Our aim is a mean nearest-neighbour distance of 2.062 Å for AlIn5N6 (Cm), within 0.002 Å. The setting to vary is the pressure, and each run is a SevenNet-l3i5 calculation in SevenNet. Runs can be done at 0, 2.5, 5, 7.5 and 10 GPa, but not at any setting in between or beyond.

A first calculation at 2.5 GPa yields 2.073 Å. So far the value is too high. Since pressure usually brings the atoms closer together, the next setting to try is 7.5 GPa, which gives 2.052 Å.

Drawing a straight line through the last two points puts the target near 5.1 GPa, so we run at 5 GPa, the closest setting available, and get 2.062 Å. That falls close enough to 2.062 Å, and the search is done.